**Screening zirconium-doped crystals for a target change in volume per atom**

Using r2SCAN in the unnamed code, we calculate the change in volume per atom of one candidate after another from 8 zirconium-doped crystals until one comes within 0.10 % of 4.49 %. Each candidate's distance to the site's neighbours, known from earlier work of this kind, is given in the table that follows.

| candidate | crystal structure | defect | mean distance to neighbours (Å) |
|---|---|---|---|
| YGe3 | Cmcm | Zr-doped, cell of 32 atoms | 2.9659 |
| Sc3Zn2InO8 | Cm | Zr-doped, cell of 28 atoms | 2.0295 |
| Ti | hcp | Zr-doped, cell of 36 atoms | 2.9602 |
| Hf4CN2 | I-4m2 | Zr-doped, cell of 35 atoms | 2.3268 |
| Ta4Ru3W | I4/mmm | Zr-doped, cell of 32 atoms | 2.7827 |
| Ti3WC4 | R-3m | Zr-doped, cell of 32 atoms | 2.2426 |
| PbTiO3 | P4mm | Zr-doped, cell of 40 atoms | 2.2707 |
| Ga2O3 | C2/m | Zr-doped, cell of 30 atoms | 1.9675 |

The choice is guided by earlier results for zirconium-doped crystals, in which those with a larger distance to the site's neighbours mostly have a smaller change in volume per atom.

For the first candidate, Zr-doped Ti3WC4, the change in volume per atom comes out at 1.83 %. Since the value falls short of the target, the next candidate should have a smaller distance to the site's neighbours. This is Zr-doped Ga2O3, at 1.9675 Å, which yields 4.49 %. This crystal meets the requirement, and the search is complete.